# Finding the right shear strain between [001] and [110] for a chosen maximum zone-centre phonon frequency without LO shift in HfC (rock salt)

The question here is which shear strain between [001] and [110] brings the maximum zone-centre phonon frequency without LO shift of HfC (rock salt) to 425.2 cm⁻¹, within 0.7 cm⁻¹. We answer it with r2SCAN calculations in the unnamed plane-wave code. The choice is limited to the settings that can actually be calculated, namely 0, +1.5, +3 and +4.5 %.

To begin with, a run at +4.5 % gives 433.6 cm⁻¹. The opening run sat at one end of the range of settings, and its value was too high. With only one direction left to explore, we move to +3 %, which produces 429.1 cm⁻¹. The linear estimate from the last two runs is about +1.7 %. The nearest setting to that is +1.5 %, and the run there gives 424.7 cm⁻¹. With this result inside the tolerance, the search is complete after three runs.